**Which share of Si replaced by Al gives Si7Ge5 (Cm) the distance to the site's neighbours we want?**

The goal is to find the share of Si replaced by Al that brings the distance to the site's neighbours of Si7Ge5 (Cm) to 2.48 Å, with a tolerance of 0.01 Å. Each run is a PBEsol calculation in GPAW. The settings you can choose from are 0, 4.76, 7.14 and 14.29 %, and nothing in between can be run.

Our first run is at 0 %. The result is 2.38 Å.
With 4.76 %, the next run gives 2.44 Å. This is the only direction left, because the first run used the last setting at one end of the range and its value was too low.
From a straight line through the last two points, the target should lie near 7.9 %. The closest setting we can use is 7.14 %, and there the result is 2.45 Å.
A linear estimate based on the last two runs points to about 14.3 %. We take the nearest available setting, 14.29 %, which gives 2.48 Å.
We are within the tolerance now, so the search stops here after four runs.

To keep track, every run mentioned above is listed here in the order in which it was made.

```json
[
  {"share replaced (%)": 0, "mean distance to neighbours (Å)": 2.38},
  {"share replaced (%)": 4.76, "mean distance to neighbours (Å)": 2.44},
  {"share replaced (%)": 7.14, "mean distance to neighbours (Å)": 2.45},
  {"share replaced (%)": 14.29, "mean distance to neighbours (Å)": 2.48}
]
```